Which of 10 crystals that contain nitrogen has a degree of spin polarisation near the Fermi level of 57 %, to within 2 %? I answer it with optB88-vdW in VASP, one candidate after another. Before these calculations, PBEsol serves to relax the crystal structures.

Here is the known mean atomic mass of every candidate.

| candidate | structure | mean atomic mass (u) |
|---|---|---|
| NbCrCN | R3m | 42.73 |
| Fe2N | P-31m | 41.90 |
| Mn3AlN | Pm-3m | 41.16 |
| Mn3Co3Ni2N2 | P-4m2 | 48.70 |
| VAlN2 | P-4m2 | 26.48 |
| Mn3Co3Ni2N2 | P4mm | 48.70 |
| Mn2Fe2N | Cmmm | 47.11 |
| VNF | Cmmm | 27.98 |
| Mn3Co3Ni2N2 | Pmmm | 48.70 |
| AlRuN2 | P-4m2 | 39.02 |

Among crystals that contain nitrogen, a higher mean atomic mass mostly goes with a lower degree of spin polarisation near the Fermi level, according to earlier results. That guides which candidate I try.

My first calculation is for Mn3AlN and gives 25 %. The value is too low. Next is VNF, with a lower mean atomic mass of 27.98 u, and it gives 56 %. That is within the tolerance, so this is the crystal the search was for.